Candidates among films with (110) faces for a required density of states at the Fermi level

Calculations with PBE in the unnamed code were performed for one candidate at a time, in order to identify among 10 films with (110) faces one whose density of states at the Fermi level is 0.569 states/eV per atom, within 0.010 states/eV per atom. Values of the mean nearest-neighbour distance, obtained in earlier calculations, are available for all candidates and are listed below.

```
candidate        crystal structure                     film  mean nearest-neighbour distance (Å)
MgTiTlAg(110)                F-43m                   12.0 Å                               2.8634
In3AsP2(110)                  P4mm                   11.3 Å                               2.5967
Fe2Co3Ru(110)                    –  12 Å, Ru at the surface                               2.4400
MnFe2Co3(110)                    –  12 Å, Mn at the surface                               2.4198
LaB5C(110)                    P4mm                   14.7 Å                               1.8104
W3Si3Ge2Sn(110)                  –  14 Å, Sn at the surface                               2.6088
TiW3Si3Ge2(110)                  –  14 Å, Ti at the surface                               2.5978
Mn2AlGa(110)                  Pmmm                    6.5 Å                               2.6175
FeCo(110)                        –  12 Å, Fe at the surface                               2.4292
Co(110)                        fcc                   20.0 Å                               2.4449
```

For films with (110) faces, earlier results indicate that the density of states at the Fermi level is mostly higher where the mean nearest-neighbour distance is larger. This was taken into account when the candidates were chosen.

The search was begun with TiW3Si3Ge2(110), for which 0.708 states/eV per atom was obtained. Too high a result led to the choice of a crystal with a smaller mean nearest-neighbour distance, namely Fe2Co3Ru(110) (2.4400 Å), which yielded 0.780 states/eV per atom. The calculation for Fe2Co3Ru(110) contradicted the rule of thumb by moving away from the target. Other factors besides the mean nearest-neighbour distance are therefore involved, and the search was continued. A crystal with a smaller mean nearest-neighbour distance was needed after this high value, and MnFe2Co3(110), at 2.4198 Å, was calculated, giving 0.573 states/eV per atom. The search was accordingly concluded, this crystal being the one that was looked for.